At which share of S replaced by Se does the density of Li2MgSnS4 (Pc) reach 2.570 g/cm³, within 0.060 g/cm³? We answer this with SevenNet-0 calculations in SevenNet. The choice of setting is limited to 0, 12.5, 50, 75 and 100 %.

A first calculation at 100 % yields 3.708 g/cm³. The first run was at an end of the available range, and the result came out too high. This leaves settings on one side only. The next choice is 50 %, which gives 3.197 g/cm³.

The step helped but was not enough. A run further on, at 12.5 %, gives 2.746 g/cm³. The last step went the right way but not far enough. The next run is at 0 %. It gives 2.588 g/cm³. This value is within the tolerance of the target. The search took four runs in total.